## Reaching a target Debye temperature in ZnS (wurtzite) through the pressure

To find the pressure at which ZnS (wurtzite) has a Debye temperature of 357.0 K (within 0.5 K), I ran PET-OMAD-S calculations in UPET. We can run the calculations at 0, 2.5, 5 and 10 GPa and at no other setting.

The first run is at 0 GPa and gives 358.2 K. The first result, taken at the outermost setting, exceeded the target. The search can only move one way from there, so 5 GPa followed, giving 348.6 K.

The target is bracketed by 0 GPa and 5 GPa. A run at 2.5 GPa, in between, gives 355.6 K. Settings 0 GPa and 2.5 GPa are neighbours, and their results enclose 357.0 K. Neither is close enough. The nearest result is 358.2 K, from 0 GPa. Drawing a straight line between the two, the target would be reached near 1.2 GPa.